The task is to find, among 13 films with (11-20) faces, one whose ionisation energy is 4.92 eV, within 0.06 eV. Candidates are calculated one after another with HSE06 in VASP. All structures used here come from a prior relaxation with PBEsol.

The candidates and their band gap, as found in earlier calculations, are these:

| candidate | crystal structure | film | band gap (eV) |
|---|---|---|---|
| CdSiCS(11-20) | P3m1 | 10.0 Å | 1.7 |
| SiSnC(11-20) | P3m1 | 3.6 Å | 1.8 |
| CdHgTeS(11-20) | – | 8 Å, Te at the surface | 2.3 |
| NaBiS2(11-20) | – | 8 Å, Bi at the surface | 2.5 |
| AlGaCu2O4(11-20) | P-3m1 | 7.3 Å | 2.4 |
| MgGeN2(11-20) | P3m1 | 4.8 Å | 2.0 |
| MgS2(11-20) | R-3m | 3.9 Å | 2.9 |
| In3As2P(11-20) | P3m1 | 6.4 Å | 1.0 |
| AlH3(11-20) | R-3c | 8.8 Å | 3.3 |
| CdHg2Se3(11-20) | P3m1 | 8.7 Å | 1.6 |
| Mg3Hg2SeS4(11-20) | R3m | 6.2 Å | 2.6 |
| AlIn2SbAs2(11-20) | P3m1 | 4.3 Å | 2.2 |
| Na6BiSb(11-20) | P-6m2 | 13.4 Å | 0.5 |

Among films with (11-20) faces, a larger band gap has mostly gone with a higher ionisation energy in earlier results, and this guides which candidate we try.

First up is CdHg2Se3(11-20), which gives 5.93 eV.

The value is above the target. A smaller band gap is therefore sought, and Na6BiSb(11-20) (0.5 eV) is calculated next, giving 3.77 eV.

A straight line through the last two results puts the target at a band gap of about 1.1 eV. Of the remaining candidates, In3As2P(11-20) comes closest, with 1.0 eV, and gives 5.39 eV.

The search comes up empty this time. Every result so far, together with the rule we followed, points to a band gap between 0.5 eV and 1.0 eV for the wanted crystal. Yet no untried candidate has a value in that window. In3As2P(11-20) came closest, with 5.39 eV.